Using PBE in VASP, we search for the share of P replaced by As at which the maximum zone-centre vibration frequency of B2PN (P3m1) equals 964.9 cm⁻¹ to within 1.0 cm⁻¹. The calculations, however, can be carried out only at 0, 33.3, 66.7 and 100 %, so any answer has to come from among these settings.

Starting at 100 %, we obtain 937.9 cm⁻¹. The first run was made at one end of the range of settings, and its value came out too low. Only settings on one side of it are left to try, so we turn next to 66.7 %, which gives 945.2 cm⁻¹. Going on in the same direction, to 0 %, because the last step did not go far enough, we obtain 965.4 cm⁻¹. The result therefore lies close enough to the target of 964.9 cm⁻¹, and we stop after three runs.